## Pressure required for a target lattice parameter c in Sc4AlN5 (I4/mmm)

The aim is the pressure at which Sc4AlN5 (I4/mmm) has a lattice parameter c of 21.93 Å, within 0.02 Å. Runs with r2SCAN in the unnamed plane-wave code are used to find it. Runs are available only at 0, 2.5, 5, 7.5 and 10 GPa.

The search starts at 0 GPa, which gives 21.98 Å. It is known that pressure usually shortens the lattice parameters. The value so far being too high, 5 GPa was chosen next and gave 21.83 Å. A linear estimate points to roughly 1.7 GPa, so the next run is at the nearest setting, 2.5 GPa. It gives 21.90 Å. Settings 0 GPa and 2.5 GPa are neighbours, and the target of 21.93 Å lies between their results. Neither result falls within the tolerance. The closest is 2.5 GPa, with 21.90 Å. A linear interpolation between the two reaches the target at about 1.6 GPa.